## Screening crystals of space group P4/mmm for a chosen elastic constant C13

Let us find, among 10 crystals of space group P4/mmm, one whose elastic constant C13 is 88.67 GPa within 4.00 GPa. We calculate the candidates one by one with PET-MAD-S 1.6 in UPET 0.3.1. From earlier calculations we already know the mean nearest-neighbour distance of every candidate:

| candidate | mean nearest-neighbour distance (Å) |
|---|---|
| BaSrCl4 | 3.07 |
| TiNbCN | 2.18 |
| LiBi | 3.19 |
| Sr2VAlO6 | 2.02 |
| VMoC2 | 2.13 |
| Cs3K2Cl5 | 3.43 |
| LiSb | 3.10 |
| LiAs | 2.82 |
| Cs2CuBiBr6 | 2.93 |
| TaVCN | 2.14 |

Among crystals of space group P4/mmm, a larger mean nearest-neighbour distance has mostly gone with a lower elastic constant C13 in earlier results, which tells us where to look. Starting with BaSrCl4, we get 21.42 GPa. Being below the target, the result points to a smaller mean nearest-neighbour distance. For TiNbCN (mean nearest-neighbour distance 2.18 Å), the calculation gave 100.10 GPa. Since the result exceeds the target, the next candidate has a larger mean nearest-neighbour distance. This is LiAs (2.82 Å), which gives 30.02 GPa. At this point the exercise has a clear outcome. Following the rule, the wanted crystal should have a mean nearest-neighbour distance from 2.18 Å to 2.82 Å, but no untried candidate lies in that interval. Of the crystals we did compute, TiNbCN came nearest, with 100.10 GPa. In all, the search took three runs.